## Share of Ti replaced by Ta as a means of setting the density of TiSi2 (Fddd)

Using VASP and SCAN+rVV10, a series of runs was performed on TiSi2 (Fddd) to locate the share of Ti replaced by Ta at which its density equals 7.766 g/cm³ within 0.300 g/cm³. Calculations are available only at 0, 25, 50, 75 and 100 %.

A first calculation at 50 % gives a value of 6.704 g/cm³. A second run at 0 % is needed to find the direction, since the value so far is too low. It returns 4.130 g/cm³. According to a straight line through the last two values, the target should be met at roughly 71 %. The run at 75 %, the nearest setting available, gives 7.964 g/cm³. The search ends at 75 %, where the value of 7.964 g/cm³ meets the target. In total, three runs were needed.

The complete set of runs, in the order in which they were made, is given in the following table.

| share replaced (%) | density (g/cm³) |
|---|---|
| 50 | 6.704 |
| 0 | 4.130 |
| 75 | 7.964 |